Here are 11 crystals that contain silicon. We want one whose minimum direct gap comes to 3.436 eV, within 0.100 eV. Candidates are calculated one after another with PBEsol+D3(BJ) in SIESTA. For every candidate, the mean atomic mass is already known:

| candidate | structure | mean atomic mass (u) |
|---|---|---|
| BaSi6N8 | Imm2 | 28 |
| BaAlSiH | P3m1 | 48 |
| SiO2 | P6_222 | 20 |
| ZnSiO3 | R-3 | 28 |
| SrSi6N8 | Imm2 | 25 |
| SiO2 | I-4m2 | 20 |
| Mg2Si | antifluorite | 26 |
| Lu2Si2O7 | C2/m | 47 |
| SiC | zinc blende | 20 |
| SiO2 | rutile | 20 |
| Si3GeO8 | Cmmm | 24 |

Past calculations on crystals that contain silicon point to a trend. A higher mean atomic mass mostly comes with a smaller minimum direct gap. This guides the choice of candidates. Starting with SiC, we get 4.464 eV. This is above the target. A candidate with a higher mean atomic mass should help, and Mg2Si has one, at 26 u. Its result is 2.107 eV. A linear estimate from the last two results points to a mean atomic mass near 23 u. The closest remaining candidate is Si3GeO8, with 24 u. Its result is 3.602 eV. The last two results define a straight line. It reaches the target at a mean atomic mass of roughly 24 u. SrSi6N8, at 25 u, is the nearest candidate left, and it gives 3.376 eV. The result falls within the tolerance. This is the crystal the search set out to find.